# Screening crystals of space group I4_1/amd for a target value of the volume per atom

Using r2SCAN in VASP 6.6.1, the volume per atom is calculated for one candidate after another, in order to find which of 16 crystals of space group I4_1/amd reaches 28.117 Å³ within 0.600 Å³.

The following table gives the mean atomic mass of all candidates, as known beforehand.

| candidate | mean atomic mass (u) |
|---|---|
| ZrSiO4 | 31 |
| ZrSe2 | 83 |
| LaSi2 | 65 |
| Al2Cu | 39 |
| HfSiSe4 | 87 |
| Mn3GaCo4 | 59 |
| VWSi4 | 58 |
| MgCu2 | 50 |
| YVSe4 | 76 |
| HfGeO4 | 53 |
| Al2Ir | 82 |
| Ge | 73 |
| AgSbS2 | 73 |
| ZnCdO2 | 52 |
| Ge2Sn | 88 |
| LuTaO4 | 70 |

The choice is guided by earlier results for crystals of space group I4_1/amd: where the mean atomic mass is higher, the volume per atom is mostly larger as well.

The search begins with Al2Cu. Its volume per atom is calculated to be 14.779 Å³. The result lies below the target. The next choice is therefore YVSe4, whose mean atomic mass of 76 u is higher. Its result is 27.794 Å³. The search is thus complete: this crystal meets the requirement within the tolerance.